# Screening crystals of the NiAs type for a target minimum optical phonon frequency

Among 9 crystals of the NiAs type, the aim is a minimum optical phonon frequency of 91.27 cm⁻¹ within 3.00 cm⁻¹. Candidates are calculated one after another with PBE in the unnamed code.

For each candidate, earlier calculations provide the mean nearest-neighbour distance:

```
candidate  mean nearest-neighbour distance (Å)
GaSn                                    2.9449
AlSn                                    2.8582
CoSn                                    2.5511
NbN                                     2.2146
TaN                                     2.2175
InSn                                    3.1109
NiBi                                    2.6868
AlN                                     2.0515
NiS                                     2.3777
```

Among crystals of the NiAs type, a larger mean nearest-neighbour distance has mostly gone with a lower minimum optical phonon frequency in earlier results, and the search uses this as a guide. The first candidate is AlN, with a minimum optical phonon frequency of 182.59 cm⁻¹. With the value above the target, AlSn is tried next for its larger mean nearest-neighbour distance of 2.8582 Å. The result is 86.91 cm⁻¹. For NiBi, chosen for its smaller mean nearest-neighbour distance of 2.6868 Å after a result that was too low, the calculation gives 89.32 cm⁻¹. Since the result falls within the tolerance of the target, this crystal is the answer and the search ends.